### Selecting among crystals that contain silicon by density

The goal is a density of 1.914 g/cm³, within 0.400 g/cm³, and the candidates are 11 crystals that contain silicon. Calculations with MACE-MPA-0 in MACE are done for one candidate at a time.

The following table gives the mean atomic mass of every candidate. These values are known beforehand.

```
candidate	structure	mean atomic mass (u)
Pt7SiGe	P3m1	163
V3Co2NiSi3	P3m1	46
Ni3PdSi4	Pm	49
ZrSiSn2O8	C2/m	40
Co2Ni2RuSi10	R3m	41
PdPt3Si2	Amm2	125
CoCuSi4	R-3m	39
Na6SiSe	P-6m2	31
ZrHfCo3NiSi4	P2	62
MoSiN2	R-3m	38
Co2NiIrSi8	C2/m	49
```

For crystals that contain silicon, earlier results indicate that the density is mostly higher where the mean atomic mass is higher. The choice of candidates follows this trend.

A first calculation for CoCuSi4 gives a density of 4.706 g/cm³. This is too high, so the next candidate has a lower mean atomic mass: Na6SiSe, whose mean atomic mass is 31 u. It gives 1.913 g/cm³. This crystal meets the requirement, and the search ends here.